ZrH2 (I4/mmm): adjusting pressure to obtain a required volume per atom

The aim is to find the pressure at which ZrH2 (I4/mmm) attains a volume per atom of 8.299 Å³ (tolerance 0.040 Å³). Calculations with r2SCAN in the unnamed plane-wave code are used to answer this. The admissible settings are limited to 0, 4, 8 and 16 GPa.

Starting at 0 GPa, the value obtained is 9.154 Å³. At this stage the result is too high. It is known that pressure lowers the volume per atom. The search therefore moves to 8 GPa, where the value is 8.681 Å³. A straight line through the last two runs reaches the target at about 14.5 GPa. The nearest available setting, 16 GPa, gives 8.301 Å³. The value is sufficiently close to the target of 8.299 Å³, and the search is complete after three runs.